This entry searches for the biaxial strain in its plane at which Pt3Te2Se2S2 (single layer) has a mean nearest-neighbour distance of 2.4689 Å, within 0.0010 Å. All runs use PET-OMAD-S+D3(BJ) in UPET. Runs are available only at -1, 0, +1 and +2 %.

The search starts at 0 %. The result is 2.4583 Å. So far the value is too low. The search moves to +1 % because stretching a crystal usually moves its atoms apart. Result: 2.4647 Å.

A linear estimate from the last two runs puts the target at about +1.7 %. The next run is at +2 %, the nearest setting. Result: 2.4718 Å. No available setting hits 2.4689 Å. Between +1 % and +2 % the result crosses the target, but both ends fall outside the tolerance. Nearest: +2 %, 2.4718 Å. Straight-line estimate: about +1.6 %.